## Searching crystals of two elements for a target density

Which of 11 crystals of two elements has a density of 4.15 g/cm³, within 0.40 g/cm³? The density is calculated with PBEsol in VASP 6.6.1, one candidate at a time.

For all candidates, the mean atomic mass is known in advance:

\begin{tabular}{lr}
\hline
candidate & mean atomic mass (u) \\
\hline
Rb3Sr (Cu3Au type) & 86 \\
NaF (zinc blende) & 21 \\
LaBi (rock salt) & 174 \\
WS (rock salt) & 108 \\
SnH2 (fluorite) & 40 \\
MnSn2 (I4/mcm) & 97 \\
TaN (wurtzite) & 97 \\
MgSe (Imm2) & 52 \\
Al2Cu (P6/mmm) & 39 \\
WTe (zinc blende) & 156 \\
LaF2 (CdI2 type) & 59 \\
\hline
\end{tabular}

Earlier results for crystals of two elements show that those with a higher mean atomic mass mostly have a higher density. This guides the choice of the next candidate. The first candidate is WS, with a density of 12.15 g/cm³. Above the target: the next choice is NaF, with a lower mean atomic mass of 21 u, giving 2.12 g/cm³. Linear estimate for the mean atomic mass: about 39 u. The nearest remaining candidate, Al2Cu at 39 u, gives 4.29 g/cm³. Al2Cu reaches the target, at 4.29 g/cm³, after three runs in total.